# Determination of the strain along [001] under uniaxial stress that yields a target band gap in SiGe5N8 (F-43m)

For SiGe5N8 (F-43m), the strain along [001] under uniaxial stress is sought that yields a band gap of 1.892 eV, with a tolerance of 0.008 eV. Answers are obtained from PBE calculations carried out with VASP. The set of settings at which runs were possible comprises 0, +0.5, +1 and +1.5 % and no others.

The search starts at 0 % and returns 1.912 eV. A result that is too high at the outermost setting leaves only one direction open. The subsequent run therefore used +0.5 %, for which the value was 1.870 eV. The target of 1.892 eV lies between the results for 0 % and +0.5 %, which are neighbouring settings, but neither result falls within the tolerance. The closer of the two is 0 %, at 1.912 eV. Linear interpolation between them reaches the target at approximately +0.24 %.